Selection of a crystal by density from crystals that contain sulfur

Which of 8 crystals that contain sulfur has a density of 8.8 g/cm³, within 0.1 g/cm³? The density is calculated with PBE+D3(BJ) in VASP, one candidate at a time.

The candidates and their known mean atomic masses:

```
candidate	mean atomic mass (u)
HfPtSe2S2 (Pm)	99.27
Hf2TiS6 (C2/m)	66.36
Fe4Te3S (P4mm)	79.78
ZrHfTaNbS8 (Pm)	66.67
Mo2TeSeS2 (P3m1)	77.10
Sb4SeS3I4 (Pm)	97.48
WSeS (P6_3mc)	98.29
PdPtTe2SeS (Pm)	111.29
```

Earlier results for crystals that contain sulfur show that those with a higher mean atomic mass mostly have a higher density. This guides the choice of candidates. The first candidate is ZrHfTaNbS8. Its density comes out as 5.6 g/cm³. Since the value is below the target, the search moves to a higher mean atomic mass. HfPtSe2S2, at 99.27 u, yields 7.9 g/cm³. Too low. A crystal with a higher mean atomic mass is chosen, PdPtTe2SeS (111.29 u), and gives 8.8 g/cm³. The search ends with this crystal.